Films with (100) faces that contain platinum: screening for a target net spin moment per atom

The task is to find which of 8 films with (100) faces that contain platinum has a net spin moment per atom of 1.904 μB, within 0.050 μB. The net spin moment per atom is calculated for one candidate at a time with PBE in the unnamed plane-wave code. For each candidate, the mean nearest-neighbour distance is available from earlier work and is summarised here.

| candidate | crystal structure | film | mean nearest-neighbour distance (Å) |
|---|---|---|---|
| Ni2CuPt(100) | – | 9 Å, Cu at the surface | 2.520 |
| Fe3Co2Pt(100) | P2/m | 12.6 Å | 2.432 |
| Ni2PdPt(100) | – | 9 Å, Pd at the surface | 2.558 |
| NiPt(100) | C2/m | 17.4 Å | 2.598 |
| Fe2Co3Pt(100) | – | 8 Å, Pt at the surface | 2.442 |
| Ni2PtRu(100) | – | 9 Å, Ru at the surface | 2.557 |
| VCrPt4(100) | C2/m | 4.2 Å | 2.658 |
| Ni3Pt(100) | C2/m | 4.2 Å | 2.491 |

Earlier results for films with (100) faces that contain platinum show that those with a larger mean nearest-neighbour distance mostly have a smaller net spin moment per atom. This trend guides the choice of candidates here.

Starting with VCrPt4(100), the result was 0.674 μB.

The result falls short of the target. The next candidate is therefore Ni2CuPt(100), whose mean nearest-neighbour distance is smaller at 2.520 Å. Its result was 0.415 μB.

Against expectation, Ni2CuPt(100) gave a result further from the target. The mean nearest-neighbour distance does not account for everything, and the search goes on. As the value is too low, the search moved to a smaller mean nearest-neighbour distance, choosing Fe3Co2Pt(100) (2.432 Å). The calculation gave 2.035 μB.

Drawing a straight line through the previous two results pointed to a mean nearest-neighbour distance of about 2.439 Å. Among those left, Fe2Co3Pt(100) (2.442 Å) was closest. Its result was 1.893 μB.

This identifies the crystal in question, and no further candidates were examined.